## Finding the strain along [0001] under uniaxial stress that gives TiCo6SiGe5 (P-6m2) a chosen mean nearest-neighbour distance

The aim is to set the strain along [0001] under uniaxial stress so that TiCo6SiGe5 (P-6m2) reaches a mean nearest-neighbour distance of 2.403 Å, to within 0.003 Å. Calculations with SevenNet-l3i5 in SevenNet are used for this. Bear in mind that the runs are limited to -2, -1, 0, +1 and +2 %.

A first calculation at +1 % gives 2.409 Å. The current value is too high. It is known that stretching a crystal usually moves its atoms apart. This points towards -1 %, which gives 2.379 Å. Somewhere between -1 % and +1 % the target is reached. The next run, at 0 %, gives 2.394 Å. Settings 0 % and +1 % sit next to each other. Their results lie either side of 2.403 Å. Neither falls within the tolerance. The best available is +1 %, at 2.409 Å. Drawing a line between the two results gives about +0.6 %.